Among 13 crystals that contain selenium, one with a minimum direct gap of 1.86 eV (tolerance 0.08 eV) is sought. Candidates are calculated one after the other with PBEsol in GPAW 26.7.0. These calculations start from structures that had previously been relaxed with PBE.

To guide the choice, the table below gives the known mean atomic mass of every candidate.

| candidate | structure | mean atomic mass (u) |
|---|---|---|
| Zn3Se2S | P3m1 | 64.4 |
| MgPbSeS | Pmm2 | 85.6 |
| TeSe2 | P4_32_12 | 95.2 |
| Pb3SeS2 | I4/mmm | 127.4 |
| K8SeS3 | Pm-3m | 40.7 |
| GeSn2Te2Se | P3m1 | 107.4 |
| RbLuSe2 | R-3m | 104.6 |
| Rb5NaSe3 | P-62m | 76.4 |
| Ge6SnTe6Se | Cm | 99.9 |
| GaIn2BiSe6 | R3 | 98.2 |
| Pb6Te2SeS3 | P2/m | 139.5 |
| GeSn2Te2Se | P2_1/m | 107.4 |
| BaLi2Se2 | I4/mmm | 61.8 |

In earlier results for crystals that contain selenium, crystals with a higher mean atomic mass were mostly found to have a smaller minimum direct gap. This is taken into account when selecting the next candidate.

1. Starting with GeSn2Te2Se (P2_1/m), we obtain a minimum direct gap of 0.19 eV.
2. To bring the value up, we go to a lower mean atomic mass. The candidate K8SeS3, at 40.7 u, gives 2.15 eV.
3. A straight line through the last two results places the target at a mean atomic mass of about 50.6 u. The closest remaining candidate is BaLi2Se2 (61.8 u), which gives 1.60 eV.

Taken together, the results and the search rule indicate that the wanted crystal should have a mean atomic mass in the range from 40.7 u to 61.8 u. None of the untried candidates has a mean atomic mass in this range, so the search stops here. Of all crystals computed, BaLi2Se2 came closest, with 1.60 eV.